Using Quantum ESPRESSO at the PBE level, we searched for the pressure giving HgF2 (fluorite) a mean nearest-neighbour distance of 2.39 Å, within 0.01 Å. We can carry out calculations at 0, 1.5, 3 and 6 GPa, and at no other settings.

A first calculation at 0 GPa yields 2.44 Å. The value so far is too high. Since pressure usually brings the atoms closer together, the next run uses 1.5 GPa, which gives 2.43 Å. From the last two runs, a linear estimate gives roughly 7.5 GPa. The run at 6 GPa, the closest available, yields 2.39 Å. That meets the tolerance, and the search finishes after three runs.